Which of 11 crystals that contain magnesium has a band gap of 3.46 eV, within 0.10 eV? We calculate the band gap for one candidate at a time, with optB86b-vdW in VASP 6.6.1. Earlier calculations give the formation energy of each candidate:

| candidate | structure | formation energy (eV/atom) |
|---|---|---|
| LiMgHgPd | F-43m | -0.447 |
| Y3Mg2In | P-3m1 | -0.282 |
| Mg5Se3S2 | I-4m2 | -1.392 |
| LiMgAuPd | F-43m | -0.513 |
| Y3Mg2Sn | P-3m1 | -0.375 |
| MgS | wurtzite | -1.585 |
| MgSiAsP | I2_12_12_1 | -0.367 |
| Mg2Hg3SeS4 | R3m | -0.684 |
| Mg3ZnO4 | Cmmm | -2.613 |
| Mg2Zn3SeS4 | R3m | -1.089 |
| MgZn2 | P6_3/mmc | -0.131 |

For crystals that contain magnesium, earlier results suggest that the band gap is mostly smaller when the formation energy is higher. We let this guide the search.

First comes MgZn2: 0.00 eV. The result is below the target, so we move to a lower formation energy. The crystal MgS, at -1.585 eV/atom, gives 3.45 eV. This crystal meets the target within the tolerance, and the search ends after two runs.